At which biaxial strain in the (0001) plane does the volume per atom of Sn3SeS5 (P3m1) come to 23.230 Å³, within a tolerance of 0.050 Å³? Calculations with PET-MAD-S 1.6+D3(BJ), carried out in UPET, are used to answer this. Runs were possible at -0.75, 0, +0.75 and +1.5 % only, and the discussion below is confined to these settings.

The search begins at -0.75 %, where the result is 23.149 Å³.
At 0 %, the calculation gives 23.378 Å³. This setting was selected because the preceding value was too low and because stretching a crystal usually gives it more volume.
The results for the adjacent settings -0.75 % and 0 % bracket the target of 23.230 Å³, and no setting lies between them. Since neither result is within the tolerance, the search concludes without success. The best available setting is -0.75 %, which gives 23.149 Å³, while linear interpolation places the target at about -0.48 %.